## Finding a prescribed minimum direct gap within crystals that contain magnesium

Which of 11 crystals that contain magnesium has a minimum direct gap of 4.769 eV, to within 0.100 eV? To answer this, the minimum direct gap is calculated for one candidate at a time, with HSE06@PBE in GPAW 26.7.0. The calculations use structures that had previously been relaxed with r2SCAN. As a guide, the table below shows the mean atomic mass of each candidate, known beforehand.

```json
[
  {"candidate": "MgCd3S4 (Pm)", "mean atomic mass (u)": 61},
  {"candidate": "MgGeO3 (Pnma)", "mean atomic mass (u)": 29},
  {"candidate": "MgTe (P6_422)", "mean atomic mass (u)": 76},
  {"candidate": "Mg3HgSe2S2 (Pmm2)", "mean atomic mass (u)": 62},
  {"candidate": "MgZnMo2O8 (P2)", "mean atomic mass (u)": 34},
  {"candidate": "MgSiP2O8 (Amm2)", "mean atomic mass (u)": 20},
  {"candidate": "CaMg2As2 (P-3m1)", "mean atomic mass (u)": 48},
  {"candidate": "Mg4Se3S5 (P1)", "mean atomic mass (u)": 41},
  {"candidate": "BaMgC2O6 (R-3m)", "mean atomic mass (u)": 28},
  {"candidate": "Mg3ZnS4 (P4/mmm)", "mean atomic mass (u)": 33},
  {"candidate": "MgO (wurtzite)", "mean atomic mass (u)": 20}
]
```

The choice is guided by earlier results for crystals that contain magnesium, in which those with a higher mean atomic mass mostly have a smaller minimum direct gap. Starting with CaMg2As2, we obtain a minimum direct gap of 2.398 eV. That is too low, so the next candidate is a crystal with a lower mean atomic mass: MgO, whose mean atomic mass is 20 u. It gives 5.150 eV. As the result lies above the target, the next choice is MgGeO3, with a higher mean atomic mass of 29 u. It gives 4.824 eV. This crystal meets the requirement, and the search is complete.